### Screening crystals of space group Im-3 for a wanted lattice parameter a

Out of 11 crystals of space group Im-3, which one has a lattice parameter a of 9.38 Å, to within 0.06 Å? I calculated the candidates one by one with MACE-MPA-0 in MACE. Each candidate's mean atomic mass is known beforehand and shown below.

| candidate | mean atomic mass (u) |
|---|---|
| Hf4Cd3SnO12 | 68.1 |
| YOs4P12 | 71.9 |
| EuOs4Sb12 | 139.6 |
| CeRu4P12 | 53.9 |
| CoAs3 | 70.9 |
| LaOs4P12 | 74.8 |
| CaCu3Ru4O12 | 41.3 |
| Hf4Hg3SnO12 | 81.3 |
| RhSb3 | 117.0 |
| LaFe4Sb12 | 107.3 |
| Hf4Cu3SnO12 | 60.8 |

Earlier results for crystals of space group Im-3 suggest that a higher mean atomic mass usually goes with a larger lattice parameter a, and we use that to guide the choice.

First up is Hf4Cu3SnO12, and its lattice parameter a is 7.81 Å. Too low, so the next choice is EuOs4Sb12, whose mean atomic mass is higher at 139.6 u. The result is 9.40 Å. That is within tolerance, so this crystal is the answer to the search.